The aim here is to find the pressure at which Mg3ZnO4 (P4/mmm) has a minimum direct gap of 4.4 eV, give or take 0.1 eV. Each run uses PBEsol in VASP 6.6.1. Runs can be done only at 0, 5, 10 and 20 GPa, and at no other settings.

First up is 0 GPa, giving 3.5 eV. Run one used an extreme setting, and its value was too low. That leaves settings on one side only, and 5 GPa comes next, giving 3.7 eV.

A linear estimate from the last two runs points to about 22.5 GPa. The closest setting we can use is 20 GPa, and it gives 4.4 eV. This result is within tolerance, and the search is done.